Screening crystals that contain nitrogen by density

The task was to find, among 12 crystals that contain nitrogen, one whose density was 13.9 g/cm³ within 0.4 g/cm³. Candidates were calculated one at a time with HSE06 in the unnamed plane-wave code.

The known mean atomic mass of all candidates is given below.

```
candidate,mean atomic mass (u)
Hf4CN3 (Cmmm),96.0
ScAl3N4 (P-43m),22.7
HfTi2N (Cmmm),72.1
CdHgC2N4 (R-3m),49.1
Ti3N (P6_322),39.4
Y3CuN (Pm-3m),68.9
MgSn3C4N8 (R-3m),33.8
Hf3NbN4 (Pmmm),85.6
TiGeN2O (Cc),32.9
Si3Ge2SnN8 (Pm),32.9
Ta3MoN4 (P-6m2),86.9
HfTiCN (P4mm),63.1
```

The choice was guided by earlier results for crystals that contain nitrogen: a higher mean atomic mass mostly went with a higher density.

First, HfTiCN was calculated and gave 9.6 g/cm³. To bring the value up, we picked Ta3MoN4, with a higher mean atomic mass of 86.9 u, and obtained 13.8 g/cm³. This was the crystal being looked for, and the search ended there.